# Screening crystals of three elements for a target maximum zone-centre phonon frequency without LO shift

We look among 12 crystals of three elements for one with a maximum zone-centre phonon frequency without LO shift of 253 cm⁻¹, within 20 cm⁻¹. The maximum zone-centre phonon frequency without LO shift is calculated for one candidate at a time, with SevenNet-0 in SevenNet. We already know the mean atomic mass of all candidates. The table shows it.

| candidate | structure | mean atomic mass (u) |
|---|---|---|
| CoWSi4 | P4/mmm | 59 |
| ZnHgF4 | I4_1/amd | 57 |
| ZrGeO4 | P2_12_12 | 38 |
| Sr2MnO3 | Immm | 46 |
| HfNiSi | half-Heusler | 88 |
| Be4Se3O | P-43m | 36 |
| In7Au4Sb | R3m | 143 |
| MnFeF4 | Cmmm | 31 |
| AlInSe3 | P6_3/mmc | 76 |
| Si3Ge4Sn | I-42m | 62 |
| Hf2TiC3 | Immm | 73 |
| Hf2Nb2C3 | I4/mmm | 83 |

The choice follows a trend from earlier results for crystals of three elements: where the mean atomic mass is higher, the maximum zone-centre phonon frequency without LO shift is mostly lower. First, ZrGeO4: the maximum zone-centre phonon frequency without LO shift is 727 cm⁻¹. This is too high, so a crystal with a higher mean atomic mass is next: In7Au4Sb, with 143 u. It gives 106 cm⁻¹. Since this is too low, a crystal with a lower mean atomic mass is taken next: Hf2Nb2C3, with a mean atomic mass of 83 u, which gives 664 cm⁻¹. Since the value is too high, we try HfNiSi. Its mean atomic mass of 88 u is higher. The result is 262 cm⁻¹. This crystal is the one sought, and the search stops.